This entry records a search among 13 crystals of space group R32 that contain oxygen for one with a formation energy of -2.172 eV/atom, to within 0.030 eV/atom. Candidates are calculated one after another using PBE+U in VASP. The following table gives the known mean atomic mass of each candidate.

```
candidate	mean atomic mass (u)
Ca7VCo2O12	29.15
SrV2Bi2O7	59.95
CaCo2C2O7	24.50
Ca7NiIr2O12	41.62
SrV2B2O7	26.93
PrMn3B4O12	27.05
SrFe2Sb2O7	46.24
Sr7FeIr2O12	56.62
SrFe2Bi2O7	60.77
Sr6FeCo3O12	43.20
Ca6ScCo3O12	29.74
Ca6Mn3FeO12	29.69
Ca6CrCo3O12	30.06
```

In earlier work on crystals of space group R32 that contain oxygen, crystals with a higher mean atomic mass have mostly shown a higher formation energy. The next candidate is chosen with this in mind.

For Ca7NiIr2O12, the first candidate, the calculation gave -2.546 eV/atom.

The result falls short of the target. The next candidate is therefore Sr7FeIr2O12, whose mean atomic mass is higher at 56.62 u. Its result was -2.498 eV/atom.

As the value is too low, the search moved to a higher mean atomic mass, choosing SrFe2Bi2O7 (60.77 u). The calculation gave -1.897 eV/atom.

The straight line through the two latest results met the target at a mean atomic mass of about 58.87 u, and SrV2Bi2O7, at 59.95 u, was the nearest candidate left. It gave -2.168 eV/atom.

The result matches the target of -2.172 eV/atom, so this is the crystal that was looked for. The search took four runs.